**Step by step: choosing the strain along [0001] under uniaxial stress for a wanted uniaxial stress in Y2ScAlO6 (R-3)**

The task: find the strain along [0001] under uniaxial stress at which Y2ScAlO6 (R-3) has a uniaxial stress of -3.95 GPa, give or take 0.40 GPa. Calculations with PBEsol, run in VASP, will answer it. Before you choose, check which settings are available. The calculations exist only for -1.6, -0.8, +0.8 and +1.6 %.

As a first run, we take -0.8 %. This gives -1.87 GPa.

So far the value is too high. Since more stretching needs more tensile stress, the next setting should lie on the side this points to, so we try -1.6 %. It gives -3.84 GPa. That is within the tolerance of the target, so the search is finished.